Among 9 crystals that contain carbon, one with a minimum direct gap of 1.16 eV (tolerance 0.08 eV) is wanted. Candidates are calculated singly with RPBE in SIESTA. All calculations start from structures relaxed with PBE.

The candidates and their known mean atomic masses are listed here.

```
candidate   structure  mean atomic mass (u)
TiSiC2         P6_3mc                  25.0
Ag2CO3         P2_1/m                  46.0
HfTi2Si3C6       P31m                  35.9
SiC              P3m1                  20.0
Zr2HfSi3C6       P31m                  43.1
SiC               R3m                  20.0
Si5GeC6          P3m1                  23.8
SiC            P6_3mc                  20.0
Si5SnC6          P3m1                  27.6
```

Among crystals that contain carbon, a higher mean atomic mass has mostly gone with a smaller minimum direct gap in earlier results. The search uses this to pick candidates.

1. We start with SiC (P3m1). Its minimum direct gap comes out as 2.92 eV.
2. Since the value is too high, we choose HfTi2Si3C6, whose mean atomic mass is higher at 35.9 u. The result is 1.19 eV.

It is the crystal that was looked for, found after two runs.